Picking one of the crystals of space group P-6m2 that contain silver by its c-axis Drude plasma energy

Among 8 crystals of space group P-6m2 that contain silver, I looked for one with a c-axis Drude plasma energy of 8.94 eV to within 0.20 eV. The calculations were done with PBE in VASP 6.6.1, one candidate at a time. For reference, these are the Fermi velocities of the candidates, known from earlier calculations:

| candidate | mean Fermi velocity (×10⁵ m/s) |
|---|---|
| Cu2AgSn | 8.70 |
| AgSn3 | 9.58 |
| TiAl2Ag | 3.70 |
| Al3Ag | 10.68 |
| Co2CuAg | 3.21 |
| In3Ag | 9.88 |
| Al2NiAg | 7.25 |
| TiCo2Ag | 3.15 |

What helps here is that, for crystals of space group P-6m2 that contain silver, earlier results show a higher Fermi velocity mostly going with a higher c-axis Drude plasma energy. I picked candidates on that basis. The first calculation, for Co2CuAg, gave 5.59 eV. Too low, so the search moved to a higher Fermi velocity. The next candidate, Al2NiAg with 7.25 ×10⁵ m/s, gave 7.34 eV. That is too low, so the next candidate has a higher Fermi velocity: AgSn3, with 9.58 ×10⁵ m/s. It gave 6.05 eV. With AgSn3, the result went the wrong way, which shows that the Fermi velocity doesn't decide everything. I continued the search. Since the result is below the target, I moved to a higher Fermi velocity and took Al3Ag (10.68 ×10⁵ m/s), which gave 8.93 eV. Since that is close enough to 8.94 eV, this crystal is the one the search was meant to find, and the search ends after four runs.